At which biaxial strain in the (100) plane does the mean nearest-neighbour distance of TaW3S8 (Cm) reach 2.420 Å, within 0.001 Å? We answer this with GFN1-xTB calculations in tblite 0.8.0. The calculations are limited to a fixed set of settings, namely -2, -1, 0, +1 and +2 %.

The first run, at 0 %, gives 2.415 Å. So far the value is too low. Since stretching a crystal usually moves its atoms apart, the next run moves to the side that this points to, with +2 %, and gives 2.426 Å.

A linear estimate from the last two results puts the target near +0.9 %. We therefore run at +1 %, the closest available setting, and obtain 2.420 Å. That is within the tolerance, so the search stops here.